Calculations with PET-MAD-S 1.6+D3(BJ) in UPET are used to find the biaxial strain in the (0001) plane at which the density of WSeS (P-6m2) matches 8.1 g/cm³, with a tolerance of 0.1 g/cm³. Runs were possible at 0, +0.8, +1.6 and +2.4 % only, and the discussion below is confined to these settings.

A first run is made at 0 %, yielding 8.5 g/cm³. At +0.8 %, the calculation gives 8.4 g/cm³. This setting was selected because the preceding value was too high and because stretching a crystal usually lowers its density. The previous step brought the value closer to the target without reaching it. Continuing in the same direction, a run at +1.6 % yields 8.3 g/cm³. The last step moved the value in the right direction but not far enough. The next calculation is therefore made further on, at +2.4 %, and gives 8.1 g/cm³. With this result, the target of 8.1 g/cm³ is met within the tolerance, and the search concludes after four runs.